### Searching among crystals of space group R3m that contain selenium for a given formation energy

Which of 8 crystals of space group R3m that contain selenium has a formation energy of -0.26 eV/atom, within 0.01 eV/atom? The formation energy is calculated with PET-OMat-S+D3(BJ) in UPET, one candidate at a time.

Earlier calculations provide the following mean nearest-neighbour distance for the candidates.

\begin{tabular}{lr}
\hline
candidate & mean nearest-neighbour distance (Å) \\
\hline
MgCdSeS & 2.4919 \\
ScSb3Te2Se4 & 2.8540 \\
Bi2Sb2Se3S3 & 2.7827 \\
In4TeSe2S & 2.6832 \\
Al2TeSe & 2.5516 \\
SnSb2Te2Se2 & 2.9305 \\
Al4TeSe2S & 2.4719 \\
Ga4TeSe2S & 2.4702 \\
\hline
\end{tabular}

The choice is guided by earlier results for crystals of space group R3m that contain selenium. In these, a larger mean nearest-neighbour distance mostly accompanies a higher formation energy.

The first candidate is Bi2Sb2Se3S3. Its formation energy comes out as -0.35 eV/atom.

A value below the target calls for a larger mean nearest-neighbour distance. The choice is ScSb3Te2Se4, whose mean nearest-neighbour distance is 2.8540 Å, and its result is -0.51 eV/atom.

Contrary to the expected tendency, ScSb3Te2Se4 lies further from the target than before. The mean nearest-neighbour distance alone does not decide the outcome, and the search goes on. Since the value is too low, the search moves to a larger mean nearest-neighbour distance. SnSb2Te2Se2, with 2.9305 Å, gives -0.25 eV/atom.

This crystal fulfils the condition. The search ends after three runs.